Suppose we need a minimum optical phonon frequency of 61 cm⁻¹, within 5 cm⁻¹, and have 11 crystals of three elements to choose from. Using PBE in the unnamed plane-wave code, we calculate the minimum optical phonon frequency of one candidate after another.

We start from the bulk modulus values of the candidates, which come from earlier calculations:

```json
[
  {"candidate": "ZnCuO2", "structure": "P-4m2", "bulk modulus (GPa)": 127},
  {"candidate": "InBSb2", "structure": "P-4m2", "bulk modulus (GPa)": 55},
  {"candidate": "GeSn5N8", "structure": "I-4", "bulk modulus (GPa)": 89},
  {"candidate": "Sc5InN6", "structure": "P2/m", "bulk modulus (GPa)": 192},
  {"candidate": "HfGeO4", "structure": "I4_1md", "bulk modulus (GPa)": 195},
  {"candidate": "GaInO3", "structure": "P6_3/mmc", "bulk modulus (GPa)": 169},
  {"candidate": "MnHgS2", "structure": "P-4m2", "bulk modulus (GPa)": 56},
  {"candidate": "GaFe2Co", "structure": "P4/mmm", "bulk modulus (GPa)": 178},
  {"candidate": "Al5AsP4", "structure": "R3m", "bulk modulus (GPa)": 79},
  {"candidate": "WMoSi4", "structure": "Cmmm", "bulk modulus (GPa)": 212},
  {"candidate": "Na2CdGe", "structure": "F-43m", "bulk modulus (GPa)": 29}
]
```

In earlier results for crystals of three elements, the minimum optical phonon frequency mostly rises with the bulk modulus, so a higher bulk modulus points to a higher minimum optical phonon frequency. This guides our choice.

Candidate one is GaInO3, and its minimum optical phonon frequency is 81 cm⁻¹. Since the value is too high, the next candidate has a lower bulk modulus: ZnCuO2 with 127 GPa, giving 106 cm⁻¹. Against the rule of thumb, ZnCuO2 took us away from the target. The bulk modulus alone does not decide the result, so the search goes on. To come down, we choose MnHgS2, whose bulk modulus is lower, at 56 GPa. Its result is 44 cm⁻¹. From the last two results, a linear estimate gives a bulk modulus of about 75 GPa. We take Al5AsP4, the nearest remaining crystal at 79 GPa, and get 63 cm⁻¹. This is the crystal we were looking for.